This entry tracks the search for the share of Co replaced by Sb that brings the distance to the site's neighbours of CoSi (P2_13) to 2.656 Å, within 0.006 Å, using PBEsol calculations in the unnamed plane-wave code. The available runs cover 0, 6.25, 12.5 and 25 %, and nothing in between or beyond.

A first calculation at 0 % comes out at 2.510 Å. At the end of the range, the first run gave a value that is too low. That leaves settings on one side only. Next is 12.5 %, which gives 2.673 Å. The runs at 0 % and 12.5 % fall on either side of the target, so we pick 6.25 % between them. The result is 2.658 Å. This lands within the tolerance around the target of 2.656 Å, so no further runs are needed.